## Determination of the pressure that yields a prescribed change in volume per atom in Ni3Cu4 (I4/mmm)

The aim is a change in volume per atom of -7.22 % for Ni3Cu4 (I4/mmm), with a tolerance of 0.30 %. The required pressure is located by a series of MACE-MPA-0 calculations in MACE 0.3.16. The settings considered here are restricted to 4, 8, 12 and 16 GPa.

A first calculation at 16 GPa gives -7.97 %.

The first calculation used the setting at one end of the range and gave a value below the target. The search was accordingly restricted to the remaining side, where 8 GPa yielded -4.52 %.

The target is bracketed by 8 GPa and 16 GPa. At 12 GPa, which lies in between, -6.35 % is obtained.

Between the neighbouring settings 12 GPa and 16 GPa, the computed values pass the target of -7.22 %, but neither is within the tolerance. The smallest deviation is found for 16 GPa, at -7.97 %. Interpolating linearly between the two gives an estimate of about 14.1 GPa for the target.

The calculations are summarised below in the order of their execution.

| pressure (GPa) | change in volume (%) |
|---|---|
| 16 | -7.97 |
| 8 | -4.52 |
| 12 | -6.35 |